For Si3C (R3m), which pressure gives a density of 3.13 g/cm³, within 0.03 g/cm³? We answer this with calculations in UPET 0.3.1, using PET-OMat-S. Runs are possible at 0, 5, 10, 15 and 20 GPa and at no other settings.

Starting at 0 GPa, we obtain 2.69 g/cm³.

So far the result is too low. Given that pressure raises the density, the setting on the side indicated is 10 GPa, and it yields 2.96 g/cm³.

The last two points, joined by a straight line, reach the target at about 16.3 GPa. The closest available setting, 15 GPa, gives 3.12 g/cm³.

The value lies inside the tolerance, so the search finishes with three runs.